### Finding the strain along [100] under uniaxial stress that gives GaInO3 (Cmc2_1) a target uniaxial stress

The goal is the strain along [100] under uniaxial stress that brings the uniaxial stress of GaInO3 (Cmc2_1) to -1.15 GPa, within 0.30 GPa. We calculate with MACE-MPA-0+D3(BJ) in MACE 0.3.16. A run is possible at -1.5, -0.75, +0.75 and +1.5 %, and at no setting in between or beyond.

The search begins at +0.75 %, which gives 1.30 GPa. The current value is too high, and more stretching needs more tensile stress. The search therefore continues with -0.75 %, where it finds -1.35 GPa. This value falls within the tolerance of the target, so the search ends here after two runs. Interpolating the results, we estimate that exactly -1.15 GPa occurs at about -0.637 %.